Finding the share of B replaced by Zn that gives BN (zinc blende) a wanted lattice parameter a

At which share of B replaced by Zn does the lattice parameter a of BN (zinc blende) reach 3.63 Å, within 0.01 Å? To answer this, calculations with PBE in VASP 6.6.1 are run at several settings. In answering it, we can draw only on calculations at 0, 3.7, 6.25 and 12.5 %, the settings at which runs are possible.

Starting at 3.7 %, we obtain 3.66 Å. This is too high, and a single run does not tell us which way to move, so a second run is made at 12.5 %. It gives 3.76 Å. Drawing a straight line through the two latest results, we expect the target near 1.1 %. We therefore run at 0 %, the closest setting available, and obtain 3.63 Å. With this result inside the tolerance, the search stops, having taken three runs in total.